Which of 14 crystals that contain vanadium has a mean nearest-neighbour distance of 1.739 Å, within 0.030 Å? We calculate the mean nearest-neighbour distance for one candidate at a time with PET-OMAD-S in UPET.

For every candidate we already know the mean atomic mass, given in the following table.

| candidate | mean atomic mass (u) |
|---|---|
| V6GeSn (P-6m2) | 62 |
| VSiGe (I4mm) | 51 |
| Nb2VN3 (P-62m) | 46 |
| NbVC2 (C2/m) | 42 |
| VMoSe5 (I4mm) | 77 |
| VAlO4 (Cmcm) | 24 |
| TaVWC2 (R3m) | 88 |
| Mg3VN3 (Cmcm) | 24 |
| TiVW2Se8 (Cmm2) | 92 |
| Ti2VMoN2 (Imm2) | 45 |
| V2O5 (Pmmn) | 26 |
| TiVSiGe (Cmm2) | 50 |
| VMoC2 (P-3m1) | 43 |
| V2Ru3MoSi3 (Amm2) | 65 |

Among crystals that contain vanadium, a higher mean atomic mass has mostly gone together with a larger mean nearest-neighbour distance in earlier results. This helps us decide which candidate to try. The first candidate is V2Ru3MoSi3, and its mean nearest-neighbour distance comes out as 2.429 Å. That is too high, so next comes a crystal with a lower mean atomic mass: VAlO4, whose mean atomic mass is 24 u. It gives 1.736 Å. This is the crystal we were looking for, and the search ends here.